For BN (P6_3/mmc) we search for the biaxial strain in the (0001) plane that gives a band gap of 4.49 eV within 0.02 eV. Each run is an r2SCAN+rVV10 calculation in VASP. Only -4.5, -3, -1.5 and 0 % are available as settings for a run.

The first run, at 0 %, gives 4.11 eV. Because the first run already used an extreme setting and its value was too low, the search can only move in one direction. We tried −1.5 % next, which gives 4.24 eV.

A linear estimate from the last two runs points to about −4.4 %. We run at the closest available setting, −4.5 %, and get 4.50 eV. That is within the tolerance, so the search ends here.

The runs described above are listed below in the order in which they were made.

| strain (%) | band gap (eV) |
|---|---|
| 0 | 4.11 |
| −1.5 | 4.24 |
| −4.5 | 4.50 |